I search for the biaxial strain in the (010) plane that brings the density of Ta6NbC7 (Immm) to 13.92 g/cm³ ± 0.05 g/cm³, calculating with PBEsol in the unnamed code. Available settings: -2, -1, 0, +1 and +2 %. Calculations at other settings are not possible.

The first run, at 0 %, gives 13.68 g/cm³.

So far the result is too low. Because stretching a crystal usually lowers its density, the next run used -2 %. It gives 14.17 g/cm³.

A straight line through the last two runs reaches the target at about -1.0 %. The nearest available setting is -1 %, which gives 13.92 g/cm³.

This meets the target within the tolerance, which ends the search after three runs.